The question here is at which share of As replaced by P the lattice parameter a of TaAs (I4_1md) reaches 3.433 Å, within 0.006 Å. Calculations with PET-OMat-S in UPET answer it. One thing to be aware of is that the setting cannot be varied freely. Runs are possible at 0, 25, 50, 75 and 100 % and at no other values.

Starting at 75 %, the value is 3.374 Å.

This is below the target. With only one point it is not clear in which direction to move, so I tried 25 % next, which gives 3.436 Å.

Since this is within the tolerance, the search is finished, with two runs in total.